For 15 crystals that contain arsenic, the aim was to find one with a mean nearest-neighbour distance of 2.512 Å, within 0.020 Å. The mean nearest-neighbour distance was obtained one candidate at a time, with PBE in the unnamed code. The mean atomic mass is already known for every candidate and is listed below:

```
candidate,structure,mean atomic mass (u)
Mg6BiSbAs2,Fmm2,63
In4As3P,Cmm2,89
GaInAs2,R3m,84
Al5GaAs6,P31m,55
Al2Ga2As3N,R3m,54
In3As2P,I-4m2,88
GaInAsP,R3m,73
GaIn4Bi3As2,I-4m2,131
Ga4AsP3,Amm2,56
Al3GaAs2P2,R3m,45
Ga4As3P,R3m,67
Ga2In3As2P3,Cm,73
GdYAs2,R-3m,99
Al2AsP,R-3m,40
Ga3SbAs2,Pm,80
```

In the search, use was made of earlier results for crystals that contain arsenic, which show that a larger mean nearest-neighbour distance is mostly found together with a higher mean atomic mass.

The first candidate taken was In3As2P, and its mean nearest-neighbour distance came out as 2.636 Å.

Too high a result was obtained, and the next candidate, GaInAsP, was picked for its lower mean atomic mass of 73 u. Its result is 2.461 Å.

From a straight line through the last two results, a mean atomic mass of about 77 u would be needed. Ga3SbAs2, with 80 u, is the closest of those left and gave 2.516 Å.

With this value the target of 2.512 Å is reached within the tolerance, and this crystal was taken as the answer after three runs.